# Adjusting the pressure to obtain a given band gap in AlIn2N3 (P-3m1)

To find the pressure for which the band gap of AlIn2N3 (P-3m1) is 1.97 eV (within 0.02 eV), I ran a series of G0W0@PBE calculations in VASP 6.6.1. The crystal structures had been relaxed with PBE before these calculations. Only 0, 2, 4 and 8 GPa can be used as settings.

I started at 0 GPa, which gives 1.57 eV. The value from the first run, taken at an end of the range, was too low. The settings left to try all lie on the same side of it. Of these, 2 GPa is next, with a result of 1.67 eV. A straight line through the last two runs reaches the target at about 8.0 GPa. The nearest available setting is 8 GPa, which gives 1.96 eV. That is close enough to the target of 1.97 eV, and no further runs were needed.

I summarize every run from this section in the following table, in the order in which it was made.

```
pressure (GPa)  band gap (eV)
0                        1.57
2                        1.67
8                        1.96
```